# Finding the biaxial strain in the (001) plane that gives Ni3PtGe4 (Pm) a chosen volume per atom

At what biaxial strain in the (001) plane does the volume per atom of Ni3PtGe4 (Pm) come to 14.95 Å³, within 0.02 Å³? I answered this with PET-OMat-S calculations in UPET. It should be said that runs could only be carried out at 0, +1.5, +3 and +4.5 %, and no intermediate settings were considered.

Starting at 0 % gives a value of 14.52 Å³. It is known that stretching a crystal usually gives it more volume. As the result up to this point was too low, this pointed towards +1.5 %, which gave 14.67 Å³.

A linear estimate from the last two runs puts the target at roughly +4.3 %, so the next run was at +4.5 %, the closest setting available. It gives 14.96 Å³. As this falls within the tolerance, no further runs were needed.